The question is at which strain along [1-100] under uniaxial stress the density of Ru (hcp) equals 11.85 g/cm³, to within 0.01 g/cm³. It is answered by GFN1-xTB calculations carried out in tblite. Runs are available only at the following settings: 0, +1.2, +2.4 and +3.6 %.

Run 1, at 0 %: 11.94 g/cm³.

The current result is too high. It is known that stretching a crystal usually lowers its density. Accordingly, +2.4 % is chosen next. Result: 11.77 g/cm³.

Assuming a linear dependence between the last two runs gives +1.3 %. The closest setting available, +1.2 %, yields 11.85 g/cm³.

This is within the tolerance, and the search ends.